We want the biaxial strain in the (0001) plane at which SrMg2N2 (P-3m1) has a phonon-limited electron mobility at 300 K in the strained plane of 301.87 cm²/(V s), with a tolerance of 6.00 cm²/(V s). Each run is a PBEsol calculation in Quantum ESPRESSO. For the mobility, the bands were fitted to HSE06 in VASP, and the electron–phonon couplings come from a GGA in Quantum ESPRESSO. Runs can be done at -0.8, 0, +0.8 and +1.6 %, and at no other setting.

At 0 %, the first run gives 254.19 cm²/(V s).

The value is below the target. With only one run we cannot tell which way to move, so we try +0.8 %. The result is 284.93 cm²/(V s).

A linear estimate from the last two runs puts the target near +1.24 %. We use the closest available setting, +1.6 %. It gives 302.38 cm²/(V s).

No further runs are needed, because this value is within the tolerance. In total, the search took three runs.